A substitution energy of -0.9 eV, with a tolerance of 0.1 eV, is to be found among 17 bromine-doped crystals. Each candidate is calculated separately with SevenNet-l3i5+D3(BJ) in SevenNet 0.13.0.

Values of distance to the site's neighbours known from earlier calculations are listed below for each candidate:

```
candidate    crystal structure                                                                 defect  mean distance to neighbours (Å)
W3MoS8                    Pmm2                                             Br-doped, cell of 24 atoms                            2.587
ZnSe2                     Pa-3                                             Br-doped, cell of 24 atoms                            2.724
Zr2Hf3Se7S3               P3m1                                             Br-doped, cell of 45 atoms                            2.817
ZrHfSnSe6                 P3m1                                             Br-doped, cell of 36 atoms                            2.897
GaTe                     P-6m2                                             Br-doped, cell of 32 atoms                            2.769
GaSe                  P6_3/mmc   Br-doped, +2.4% biaxial strain in the (0001) plane, cell of 32 atoms                            2.712
BaIF                    P4/nmm                                             Br-doped, cell of 24 atoms                            3.942
Sn2SeS3                   R-3m                                             Br-doped, cell of 24 atoms                            2.890
Mo2Te3Se                  P3m1                                             Br-doped, cell of 24 atoms                            2.631
Ga3InTeSe3                P3m1  Br-doped, −0.75% biaxial strain in the (0001) plane, cell of 32 atoms                            2.674
AlPS4                     P222                                             Br-doped, cell of 24 atoms                            2.693
Hf2Se3S                   P3m1                                             Br-doped, cell of 24 atoms                            2.780
Sb2Te2S                    R3m                                             Br-doped, cell of 35 atoms                            3.073
Cs4ZnCl6                 Im-3m                                             Br-doped, cell of 33 atoms                            3.524
MoS2                  P6_3/mmc  Br-doped, +0.75% biaxial strain in the (0001) plane, cell of 24 atoms                            2.572
SrTiO3        cubic perovskite                                             Br-doped, cell of 40 atoms                            2.300
WSeS                     P-6m2                                             Br-doped, cell of 48 atoms                            2.583
```

The choice was guided by a trend seen in earlier results for bromine-doped crystals: a larger distance to the site's neighbours mostly comes with a lower substitution energy.

Starting with Br-doped WSeS, a value of 0.3 eV is found. This is too high, so a crystal with a larger distance to the site's neighbours is taken next: Br-doped ZrHfSnSe6, with a distance to the site's neighbours of 2.897 Å. It gives -0.9 eV. This is therefore the crystal that was being looked for, with the target of -0.9 eV met within tolerance.